The aim was to find the biaxial strain in the (0001) plane for which the density of Cr2WMoN4 (P3m1) equals 9.84 g/cm³ to within 0.02 g/cm³. To this end, PBE calculations were run with GPAW. No runs can be carried out except at 0, +0.8, +1.6 and +2.4 %.

The first run, at 0 %, gave 9.97 g/cm³. So far the result is too high. It is known that stretching a crystal usually lowers its density. Accordingly, +0.8 % is chosen as the next setting, and 9.85 g/cm³ is obtained. The target of 9.84 g/cm³ is thus met within the tolerance, and the search is ended after two runs.